We search 11 crystals that contain nickel for a maximum zone-centre phonon frequency without LO shift of 227.8 cm⁻¹, within 10.0 cm⁻¹. Candidates are calculated one by one with PET-OMAD-S in UPET.

The table gives the known mean atomic mass of each candidate.

```
candidate  structure  mean atomic mass (u)
Ni2B          I4/mcm                 42.73
Mg2Ni3O8      P6_3mc                 27.13
NiAs2           C2/c                 69.51
Ni4Si3Ge          R3                 48.96
TiAlNi2      Heusler                 48.06
VNi2            Immm                 56.11
Co3NiSi4          R3                 43.48
NbNi3         I4/mmm                 67.25
Zr2Ni         I4/mcm                 80.38
NiTe       NiAs type                 93.15
NiBiSe         P2_13                115.55
```

A guide for crystals that contain nickel: when the mean atomic mass is higher, the maximum zone-centre phonon frequency without LO shift is mostly lower. Earlier results show this.

The first calculation, for Co3NiSi4, gives a maximum zone-centre phonon frequency without LO shift of 431.5 cm⁻¹. We need to come down, so we choose Zr2Ni, whose mean atomic mass is higher, at 80.38 u. This gives 227.6 cm⁻¹. That matches the target of 227.8 cm⁻¹. The search ends here.